# Dependence of the density of HfSnPb2O6 (P4mm) on biaxial strain in the (001) plane

The aim was to find the biaxial strain in the (001) plane that brings the density of HfSnPb2O6 (P4mm) to 9.72 g/cm³, within 0.01 g/cm³. The calculations used PET-OMAD-S in UPET. The calculations are limited to -1, -0.5, 0, +0.5 and +1 %.

The first run, at 0 %, gave 9.66 g/cm³.

So far the result is too low. It is known that stretching a crystal usually lowers its density. The search therefore moves to -0.5 %. There the value is 9.71 g/cm³. This lies within the tolerance of the target value. No further runs are needed.